### Strain along [0001] under uniaxial stress needed for a given volume per atom in Li4NiHg2Sn (R3m)

This search varies the strain along [0001] under uniaxial stress for Li4NiHg2Sn (R3m). The target is a volume per atom of 16.409 Å³, give or take 0.010 Å³. The calculations use r2SCAN in VASP. Runs are possible only at -0.8, 0, +0.8 and +1.6 %.

First run: at +0.8 %, the value is 16.493 Å³.

So far the result is too high. Since stretching a crystal usually gives it more volume, the next run uses 0 %. The result is 16.410 Å³.

The tolerance is met, so the search ends. It took two runs in total.